## Density of MgAu (CsCl type) as a function of pressure

Task: find the pressure that brings the density of MgAu (CsCl type) to 10.637 g/cm³ (tolerance 0.060 g/cm³). Method: PBE, program: GPAW 26.7.0. The set of settings for which results can be obtained is limited to 0, 4, 8 and 12 GPa.

First run: 0 GPa, result 10.169 g/cm³. The last result is too low, and pressure raises the density. Accordingly, 8 GPa is tried next. It yields 11.013 g/cm³. A line through the last two points meets the target at about 4.4 GPa. The run at 4 GPa, the nearest setting, yields 10.621 g/cm³. This meets the target 10.637 g/cm³ within the tolerance. The search ends, having taken three runs.